The task is to find, among 15 crystals of two elements, a crystal with a density of 16.67 g/cm³, to within 0.40 g/cm³. Each candidate is calculated separately with PBE in the unnamed code. The mean atomic mass of every candidate is known beforehand and is shown below.

```
candidate	structure	mean atomic mass (u)
VBr3	ReO3 type	73
Hg2Se3	Pm-3m	128
CuMo4	Pm-3m	89
VS	zinc blende	42
WSe	zinc blende	131
CuPt2	P6/mmm	151
CaF	Cmmm	30
Si2Sn5	P-6m2	93
LaC	zinc blende	75
WSe3	I4/mmm	105
CsB	CsCl type	72
CdF3	Pmmn	42
KF	zinc blende	29
CdP3	P6_3/mmc	51
Hf3O2	R-3m	113
```

Among crystals of two elements, a higher mean atomic mass has mostly gone with a higher density in earlier results. This helps us decide which candidate to try. The search opens with CsB, whose density turns out to be 3.72 g/cm³. We are below the target, so the next crystal should have a higher mean atomic mass. CuPt2 fits, with 151 u, and gives 16.48 g/cm³. That is close enough to 16.67 g/cm³, and the search ends with this crystal.